# Search among crystals that contain potassium for a target formation energy

This search runs through 14 crystals that contain potassium one at a time, calculating the formation energy with AM05 in SIESTA, until one gives -1.084 eV/atom within 0.100 eV/atom.

Previous calculations provide the following volume per atom for the candidates.

```
candidate           volume per atom (Å³)
K2SnO2 (Immm)                       20.7
KLaZr2O6 (Amm2)                     14.1
K2TaSbO6 (Fm-3m)                    12.8
KBrO3 (P2_1/m)                      19.1
KCuCl2 (P4/mmm)                     23.5
KLaZrTiO6 (I-4)                     12.7
KNa2Ti2AgO6 (C2)                    14.1
KRuO4 (I4_1/a)                      17.6
Rb2KNb3O9 (P3m1)                    13.3
Rb3K3Au2O2 (P-4m2)                  31.3
KMoO4 (I4_1/a)                      16.7
KCoO4 (I4_1/a)                      16.5
K4HgAsP (R3m)                       36.6
KTlSnF6 (P3m1)                      17.0
```

The search is guided by earlier results for crystals that contain potassium, in which a larger volume per atom mostly came with a higher formation energy. For Rb2KNb3O9, the first candidate, the formation energy is -2.568 eV/atom. The value is too low. The candidate K2SnO2 has a larger volume per atom, 20.7 Å³, and its result is -1.125 eV/atom. This matches -1.084 eV/atom within the tolerance. The search ends here.